Aim: find the biaxial strain in the (100) plane at which TiTaRu2 (P4/mmm) has a mean nearest-neighbour distance of 2.650 Å, within 0.003 Å, using LDA in SIESTA. We can run at -3, -1.5, 0, +1.5 and +3 % only.

The first run, at 0 %, gives 2.644 Å. The value so far is too low. Since stretching a crystal usually moves its atoms apart, the next run uses +1.5 %, which gives 2.658 Å. The results for 0 % and +1.5 % lie on either side of the target 2.650 Å, but neither is within tolerance. The closest is 0 % at 2.644 Å. A straight line between the two results reaches the target at about +0.6 %.